### Point defects in crystals that contain tellurium: a search by change in volume per atom

Using PBE+D3(BJ) in GPAW, I calculate the change in volume per atom of 15 point defects in crystals that contain tellurium one by one until one comes to −1.413 %, within 0.100 %.

Here is the distance to the site's neighbours of each candidate, as known from previous calculations.

```
candidate    crystal structure                                           defect  mean distance to neighbours (Å)
W2TeSe3                   P3m1                                         16.7% Sb                             2.84
WTeSe                     P3m1                                           25% Bi                             2.95
WMo3TeSe7                   Cm                       As-doped, cell of 24 atoms                             2.53
Ga3InTe2Se2               P3m1                                         16.7% Si                             2.61
Ga2In2TeSe3               P3m1                                         8.33% Cl                             2.71
WMoTeS3                   P3m1                       Br-doped, cell of 24 atoms                             2.65
In8Te3Se3S2               P3m1                                         4.17% Si                             2.42
Bi4Te3S3                   R3m                       Se-doped, cell of 30 atoms                             3.04
GaInTeSe                   R3m  25% I, −1.5% biaxial strain in the (0001) plane                             2.85
TaTeS                    P-6m2                                          12.5% N                             2.04
GaSbTeSe2                  R3m                       Pb-doped, cell of 35 atoms                             3.02
Ga4Te3S                   P3m1                                         16.7% As                             2.46
W4Te3Se5                  P3m1                       Bi-doped, cell of 36 atoms                             2.85
Mo2TeSe2S                 P3m1                                           25% As                             2.56
TiSnTe4                   P3m1                       In-doped, cell of 24 atoms                             2.91
```

Earlier results for point defects in crystals that contain tellurium show that those with a larger distance to the site's neighbours mostly have a larger change in volume per atom. I use this to choose the next candidate. For Ga3InTe2Se2 with 16.7% Si, the first candidate, I get a change in volume per atom of −0.660 %. Too high. The next candidate should have a smaller distance to the site's neighbours, so I pick Ga4Te3S with 16.7% As (2.46 Å), which gives −3.352 %. A straight line through the last two results puts the target at a distance to the site's neighbours of about 2.57 Å. Of the candidates left, Mo2TeSe2S with 25% As comes nearest (2.56 Å), and it gives −1.352 %. It matches the target of −1.413 % within the tolerance, so this is the crystal I was looking for.